### Search among films that contain aluminium for a crystal with a specified ionisation energy

To identify a crystal with an ionisation energy of 5.61 eV (tolerance 0.10 eV) among 11 films that contain aluminium, PBE calculations were run in GPAW for one candidate at a time. All crystal structures had been relaxed with PBEsol before these calculations.

The band gap of each candidate, known from earlier calculations, is listed below.

```
candidate       crystal structure                     film  band gap (eV)
Al3In2P5(100)                Imm2                    4.0 Å          2.121
AlIn5As6(010)                  Cm                   19.2 Å          0.627
AlGaSbP(11-20)               P3m1                    8.2 Å          1.261
AlGa3Sb4(010)                  Cm                   10.8 Å          0.513
Sc3Al2N5(001)                Immm                   22.8 Å          0.515
AlGaInN3(100)                P2_1                    9.8 Å          1.398
Al2PN(11-20)                 P3m1                    8.6 Å          1.123
Al2GaInN4(010)                  –  12 Å, Ga at the surface          1.364
Al2GaP3(11-20)               P3m1                    3.9 Å          2.114
YAl2InN4(010)                   –   12 Å, Y at the surface          0.917
AlGa2P3(100)                 Imm2                    7.7 Å          1.312
```

Candidates were selected using the trend found earlier for films that contain aluminium: a larger band gap mostly came with a higher ionisation energy.

A first calculation for AlGa3Sb4(010) yielded an ionisation energy of 4.57 eV.

The next candidate, Al2PN(11-20), was chosen for its larger band gap of 1.123 eV, because the previous value was too low. It gave 5.02 eV.

A linear estimate from the two most recent results put the target near a band gap of 1.923 eV. The closest remaining candidate was Al2GaP3(11-20), with 2.114 eV, which yielded 5.89 eV.

Since the value exceeded the target, the next candidate had a smaller band gap. This was AlGaInN3(100) (1.398 eV), which gave 5.42 eV.

The search ended without a match. From the results obtained and the rule that guided the search, the band gap of the wanted crystal was expected to lie between 1.398 eV and 2.114 eV, but none of the untried candidates fell in that range. The closest result was that of AlGaInN3(100), at 5.42 eV.